### Setting the volume per atom of LaGa2Ni (Cmmm) by adjustment of pressure

The task is to determine the pressure at which the volume per atom of LaGa2Ni (Cmmm) reaches 17.85 Å³, within 0.09 Å³. This is addressed by calculations with PBEsol in VASP 6.6.1. Calculations are available only at the following settings: 0, 3, 6, 9 and 12 GPa.

The first run, at 0 GPa, gives 19.16 Å³. At this stage the result is too high. It is known that pressure lowers the volume per atom. The search therefore moves to 6 GPa, where the value is 18.10 Å³. Moving in the same direction, a run is made at 9 GPa, since the previous step fell short. It gives 17.66 Å³. The neighbouring settings 6 GPa and 9 GPa give results on either side of 17.85 Å³, and both miss the tolerance. The best available setting is therefore 9 GPa, with 17.66 Å³. On a straight line between the two results, the target corresponds to about 7.7 GPa.

The runs described above are listed below in the order in which they were made.

| pressure (GPa) | volume per atom (Å³) |
|---|---|
| 0 | 19.16 |
| 6 | 18.10 |
| 9 | 17.66 |